## The density of NbVC2 (P-6m2) as a function of pressure

The aim here is to find the pressure at which the density of NbVC2 (P-6m2) reaches 6.772 g/cm³, within 0.020 g/cm³. The calculations use PBE in Quantum ESPRESSO 7.5. Calculations were possible only at 0, 5, 10 and 15 GPa.

Starting with 0 GPa, we get 6.639 g/cm³.

The value so far is too low. Since pressure raises the density, the next setting should lie on the side that corrects this, so we try 10 GPa, which gives 6.877 g/cm³.

Going by a straight line through the last two runs, the target lies at about 5.6 GPa. So the next run is at 5 GPa, the nearest possible setting, which gives 6.761 g/cm³.

With this result inside the tolerance, we can stop the search.